Finding the pressure that gives Zr2Pb2N3F3 (Pmmm) a target density

The question is which pressure brings the density of Zr2Pb2N3F3 (Pmmm) to 8.29 g/cm³ within 0.04 g/cm³. I calculate this with r2SCAN+rVV10 in the unnamed plane-wave code. I could only run the calculations at 0, 5, 10 and 15 GPa.

Starting at 0 GPa, I get 7.75 g/cm³. The value so far is too low. Since pressure raises the density, I moved to 10 GPa, which gave 8.28 g/cm³. This result is within the tolerance, which ends the search after two runs.